We want the strain along [11-20] under uniaxial stress at which Cu (hcp) has a volume per atom of 11.84 Å³, within 0.01 Å³. To find it, runs are made with EAM in LAMMPS. A run may be requested at 0, +1, +2 and +3 %, but not at any other setting.

The first run, at 0 %, gives 11.78 Å³. So far the result is too low. Given that stretching a crystal usually gives it more volume, the setting on the side indicated is +1 %, and it yields 11.81 Å³. A linear estimate from the last two runs puts the target at roughly +2.0 %. We therefore run at +2 %, the closest available setting, and obtain 11.84 Å³. Since this is close enough to 11.84 Å³, the search ends at this point.

The following table summarises each run in turn, in the order in which the calculations were done.

| strain (%) | volume per atom (Å³) |
|---|---|
| 0 | 11.78 |
| 1 | 11.81 |
| 2 | 11.84 |